Find the biaxial strain in the (001) plane for which the density of WO3 (P4/nmm) equals 6.93 g/cm³, within 0.01 g/cm³. The calculations use r2SCAN and run in VASP 6.6.1. Calculations are available only at -3, -2, -1 and 0 %.

The first setting is 0 %. The value there is 6.87 g/cm³. We have a value that is too low. It is known that stretching a crystal usually lowers its density. This points to −1 % as the next setting. That run gives 6.94 g/cm³. This is within the tolerance, so the search ends.